At what strain along [111] under uniaxial stress does the density of PbTe (rock salt) reach 8.284 g/cm³, within 0.004 g/cm³? We answer this with PBEsol calculations in the unnamed code. Runs are limited to 0, +1.2, +2.4 and +3.6 %, and no intermediate settings are available.

We begin at 0 %, which gives 8.314 g/cm³.

So far the value is too high. It is known that stretching a crystal usually lowers its density. The search therefore moves to +1.2 %, which gives 8.284 g/cm³. This agrees with the target of 8.284 g/cm³ within the tolerance, and the search ends after two runs.